Target distance to the site's neighbours for NbAl3 (I4/mmm): a search over share of Al replaced by In

At which share of Al replaced by In does the distance to the site's neighbours of NbAl3 (I4/mmm) reach 2.8650 Å, within 0.0007 Å? I answer this with HISS calculations in the unnamed code. I can run calculations only at the following settings: 0, 2.08, 3.7 and 6.67 %.

Run one, at 3.7 %: 2.8665 Å. The value is above the target. To find the direction, I run a second point at 2.08 %, which gives 2.8648 Å. The value is close enough to 2.8650 Å, so I end the search after two runs. An interpolation between the runs places exactly 2.8650 Å near 2.27 %.